The goal is a Fermi velocity of 6.39 ×10⁵ m/s for TaW (Cmmm), within 0.02 ×10⁵ m/s, by adjusting the strain along [010] under uniaxial stress. The runs below were done with PBE in Quantum ESPRESSO. The set of settings is fixed at 0, +1, +2 and +3 %, and runs outside that set are not possible.

The first run, at 0 %, gives 6.28 ×10⁵ m/s.

The first run used a setting at one end of the range, and its value came out too low. That leaves only the settings on one side, so the next run uses +2 %. It gives 6.50 ×10⁵ m/s.

A linear estimate based on the last two runs suggests +1.0 %. The closest setting is +1 %, and the calculation there gives 6.38 ×10⁵ m/s.

That is within tolerance of the target, so the search stops here.

Below is a summary of the runs discussed so far, listed in the order they were done.

| strain (%) | mean Fermi velocity (×10⁵ m/s) |
|---|---|
| 0 | 6.28 |
| 2 | 6.50 |
| 1 | 6.38 |